At which share of Te replaced by S does the lattice parameter a of ZnTe (zinc blende) reach 5.798 Å, to within 0.040 Å? Calculations with PET-OMAD-S in UPET are used to find out. The choice of settings is limited to 0, 25, 50, 75 and 100 %, and no further values can be calculated.

We begin at 75 %, which gives 5.540 Å.

That is too low, and one run does not show which way to go, so a second run is made at 50 %. It gives 5.718 Å.

We are closer but not yet there. A run further on, at 25 %, yields 5.897 Å.

The target of 5.798 Å lies between the results for 25 % and 50 %, which are neighbouring settings, yet neither result falls within the tolerance. The closer of the two is 50 %, with 5.718 Å. A straight line between the two results reaches the target at about 39 %.